The task is to find, among 14 crystals that contain niobium, one with a density of 6.29 g/cm³, give or take 0.40 g/cm³. Each candidate is calculated in turn with PBEsol in VASP.

We already know the mean atomic mass of all candidates. Here it is:

```
candidate	structure	mean atomic mass (u)
NbPd2	Immm	101.9
Nb2Cd3As4	P-43m	91.4
NbV2CN2	Immm	39.1
HfNb3Si4	Pm	71.2
Ba3NbRhO7	I4mm	60.0
NbPtSi	half-Heusler	105.4
NbAl6W2	C222	69.2
TiNbV2O8	P2/m	30.9
Ta5Nb	Pmm2	166.3
TiNbC	P3m1	50.9
NbRe2	CdI2 type	155.1
NbCu	Cmcm	78.2
HfTiTaNbN4	P2/m	69.5
TaNb2P3	Cc	76.6
```

Past calculations on crystals that contain niobium point to a trend. A higher mean atomic mass mostly comes with a higher density. This guides the choice of candidates.

1. The first candidate is NbPtSi. Its density comes out at 9.99 g/cm³.
2. This is above the target. A candidate with a lower mean atomic mass should help, and Ba3NbRhO7 has one, at 60.0 u. Its result is 6.79 g/cm³.
3. Following a straight line through the last two points leads to a mean atomic mass of about 52.9 u. Among the remaining crystals, TiNbC is closest, at 50.9 u. It yields 6.41 g/cm³.

This crystal is the one the search was looking for.